Searching crystals with the Heusler structure for a target elastic constant C11

Among 8 crystals with the Heusler structure, which one has an elastic constant C11 of 71 GPa, to within 10 GPa? Each candidate is calculated in turn with r2SCAN+rVV10, using VASP. For each candidate the mean nearest-neighbour distance is known from earlier work, and the values are shown below.

```
candidate  mean nearest-neighbour distance (Å)
AlRu2Mo                                 2.6296
Lu2MgGa                                 3.0698
Al2AuPd                                 2.6855
Lu2MgIn                                 3.1658
Lu2MgAl                                 3.0957
TaAlRu2                                 2.6593
TiAlRu2                                 2.6178
AlRu2W                                  2.6347
```

To guide the choice, we rely on earlier results for crystals with the Heusler structure: where the mean nearest-neighbour distance is larger, the elastic constant C11 is mostly lower.

First, TiAlRu2 is calculated, giving an elastic constant C11 of 372 GPa. The value lies above the target, and the next choice is therefore Lu2MgAl, with a larger mean nearest-neighbour distance of 3.0957 Å. Its result is 88 GPa. A linear estimate from the last two results suggests a mean nearest-neighbour distance of about 3.1243 Å. Among those left, Lu2MgIn is nearest, with 3.1658 Å. Its result is 73 GPa. As this falls within the tolerance, the search ends with this crystal, after three runs in total.